The uniaxial stress of Si2Ge (I-4m2) as a function of strain along [001] under uniaxial stress

The question for Si2Ge (I-4m2) is at which strain along [001] under uniaxial stress its uniaxial stress reaches -1.2 GPa, within 0.2 GPa. We answer it with PBE calculations in GPAW 26.7.0. It is worth keeping in mind that the runs are limited to a fixed set of settings, namely -2, -1, +1 and +2 %.

The search begins at -2 %, where the value is -2.1 GPa. Our current result is too low. We know from physics that more stretching needs more tensile stress. This points to +1 % as the next setting, and the calculation gives 1.1 GPa. Drawing a straight line through the last two results, we expect the target near -1.2 %. We run the closest available setting, -1 %, and obtain -1.1 GPa. With this value inside the tolerance, the search is complete after three runs.